The question here is at which biaxial strain in the (001) plane the density of SrTiO3 (cubic perovskite) reaches 5.13 g/cm³, within 0.01 g/cm³. I answered it with rigid-ion Morse calculations in LAMMPS. The set of possible settings is -1.6, -0.8, 0, +0.8 and +1.6 %, and no others can be run.

The first calculation is at 0 %. The result is 5.05 g/cm³. So far the result is too low. Since stretching a crystal usually lowers its density, the next setting should be −0.8 %. The run with −0.8 % gives 5.09 g/cm³. Following a straight line through the last two points, the target lies near −1.60 %. The next run is therefore at −1.6 %. It gives 5.13 g/cm³. This value is close enough to 5.13 g/cm³. No further runs are needed.